Which of 10 crystals of space group Pm-3m has a Debye temperature of 338.3 K, within 20.0 K? We calculate the Debye temperature candidate by candidate with PET-OMat-S in UPET 0.3.1.

The following table gives the mean nearest-neighbour distance of the candidates, as obtained in earlier calculations.

```
candidate  mean nearest-neighbour distance (Å)
Mg3PCl3                                 2.6203
Sc3GeSn                                 2.7196
Fe4N                                    2.0477
TiO                                     2.0360
Sc3InB                                  2.5397
YB6                                     1.8275
TiTa3P4                                 2.5212
Pb4Te3S                                 3.2260
Pb4TeS3                                 3.0859
La4Bi3Sb                                3.3173
```

Among crystals of space group Pm-3m, a larger mean nearest-neighbour distance has mostly gone together with a lower Debye temperature in earlier results, and the search makes use of this.

1. We begin with Sc3InB and find 404.0 K.
2. The result lies above the target. We move to a larger mean nearest-neighbour distance and choose Mg3PCl3 (2.6203 Å), which yields 462.7 K.
3. The rule of thumb fails for Mg3PCl3, so more than the mean nearest-neighbour distance matters here. We go on with the search. Since the result is too high, we go to a larger mean nearest-neighbour distance: Pb4TeS3, at 3.0859 Å, gives 193.3 K.
4. A linear estimate from the last two results places the target near a mean nearest-neighbour distance of 2.8353 Å. We take Sc3GeSn, the closest remaining candidate at 2.7196 Å, and obtain 331.6 K.

This crystal is the one the search looks for, and the search ends after four runs.